The question here is at which shear strain ε_xy the energy above the undeformed crystal of BP (zinc blende) comes to 2.3 meV/atom, to within 0.4 meV/atom. Calculations with LDA in the unnamed code are used to find it. The settings open to us are limited to +0.29, +0.57, +0.86, +1.14, +1.43, +1.71 and +2 %, so only these can be considered.

We start with +0.29 % and obtain 0.2 meV/atom. We know that the energy rises as the crystal is deformed further. With the current value too low, this points to +0.57 % as the next setting, and the run there gives 0.9 meV/atom. The last step went the right way but not far enough, so we go further, to +0.86 %. This gives 2.0 meV/atom. With this, the target of 2.3 meV/atom is met within the tolerance, and we stop.